### Locating the strain along [100] under uniaxial stress that yields a desired uniaxial stress for CoNi2Ru (Cc)

This section locates the strain along [100] under uniaxial stress at which the calculated uniaxial stress of CoNi2Ru (Cc) equals 3.047 GPa, within 0.700 GPa. All runs use PBE in VASP. No setting other than -2.4, -1.2, +1.2 and +2.4 % can be sampled.

At +2.4 %, the initial calculation yields 5.954 GPa.

+1.2 % is chosen next because the value is too high and more stretching needs more tensile stress. This run gives 3.187 GPa.

The search is complete after two runs, since this value matches the target within the tolerance.